**Search among crystals of space group Pm-3n for a target Young's modulus**

This report covers a search among 11 crystals of space group Pm-3n for a Young's modulus of 287.6 GPa within 8.0 GPa. Each candidate is calculated separately with PET-OMAD-S in UPET. The mean nearest-neighbour distance of each candidate is known from earlier calculations and is listed below.

```
candidate  mean nearest-neighbour distance (Å)
Cr3Sn                                     2.43
V3Sn                                      2.52
Ta3Au                                     2.66
Ta3Sn                                     2.70
Ti3Sb                                     2.65
W3Si                                      2.52
V3Ir                                      2.43
GaMo3                                     2.53
Ti3Pt                                     2.56
V3Sb                                      2.51
GaRe3                                     2.50
```

Earlier results for crystals of space group Pm-3n show that those with a larger mean nearest-neighbour distance mostly have a lower Young's modulus. This guides the choice of candidates. Starting with Ti3Pt, the calculated Young's modulus is 191.6 GPa. Too low. Moving to a smaller mean nearest-neighbour distance, V3Ir (2.43 Å) is calculated and yields 288.0 GPa. The search ends here with this crystal. Total: two runs.